Calculations with PET-OMat-S in UPET are used to locate the pressure at which the lattice parameter a of GaInSbAs (R3m) equals 4.33 Å to within 0.01 Å. Runs are available only at 0, 2, 4 and 6 GPa.

Run 1 at 0 GPa: 4.39 Å.

Because pressure usually shortens the lattice parameters, a value that is too high calls for a move toward 4 GPa. That run gives 4.29 Å.

The last two results, joined by a straight line, point to about 2.4 GPa. We run the nearest available setting, 2 GPa, and obtain 4.33 Å.

This is within the tolerance, and the search ends.